We look for a crystal with a band gap of 1.417 eV within 0.060 eV among 12 crystals that contain phosphorus. Each candidate gets its own LDA calculation in GPAW 26.7.0. We take the crystal structures from an earlier relaxation with PBEsol.

For each candidate, the mean atomic mass is already known:

| candidate | structure | mean atomic mass (u) |
|---|---|---|
| In3BP4 | P-43m | 60 |
| ZrTaPC | P4/mmm | 79 |
| Al2GaP3 | I-4m2 | 36 |
| GaIn2BP4 | Pm | 54 |
| CdGeP2 | Cm | 62 |
| NaP3 | R-3m | 29 |
| AlGa2P3 | P3m1 | 43 |
| RuP | Pnma | 66 |
| AlIn3P4 | P3m1 | 62 |
| Al3Ga2InP6 | Pm | 43 |
| Hf5P5O2 | C2/m | 90 |
| Mg2PCl | P-6m2 | 29 |

For crystals that contain phosphorus, earlier results link a higher mean atomic mass mostly to a smaller band gap. We pick candidates with this in mind.

A first calculation for Hf5P5O2 yields 0.000 eV.

The result falls short of the target. Next comes AlGa2P3, whose mean atomic mass is lower at 43 u, and it yields 1.375 eV.

That matches the target 1.417 eV within the tolerance, and the search stops at this crystal after two runs.